Finding the biaxial strain in the (001) plane that gives NbCoSb (half-Heusler) the wanted maximum zone-centre phonon frequency without LO shift

To find the biaxial strain in the (001) plane that brings the maximum zone-centre phonon frequency without LO shift of NbCoSb (half-Heusler) to 219 cm⁻¹, within a tolerance of 1 cm⁻¹, a sequence of PBEsol calculations was run with VASP. It should be kept in mind that the available settings are limited to 0, +0.8, +1.6 and +2.4 %.

The search begins at +1.6 %, where the result is 223 cm⁻¹.

Being too high, the value calls for a second run to find the direction, and at +2.4 % this yields 219 cm⁻¹. This value is within the tolerance of the target, so no further runs were needed, and the search was complete after two runs.